This entry looks for a volume per atom of 16.58 Å³, to within 0.70 Å³, among 11 crystals of space group I4/mcm, calculating one candidate at a time with WC in SIESTA. Already available for every candidate is the mean atomic mass, listed here.

```
candidate,mean atomic mass (u)
KInS2,55
GaTlTe2,132
PdGe2,84
RbInS2,66
InTlS2,96
LaLuO3,72
Al2Cu,39
CoGe2,68
SrTiO3,37
CsInS2,78
KCuH3,21
```

Earlier results for crystals of space group I4/mcm show that those with a higher mean atomic mass mostly have a larger volume per atom. This guides the choice among the candidates. LaLuO3 is calculated first and gives 14.40 Å³. Too low. Next is PdGe2, which has a higher mean atomic mass (84 u), giving 16.86 Å³. Close enough to 16.58 Å³. This crystal is the one, found after two runs.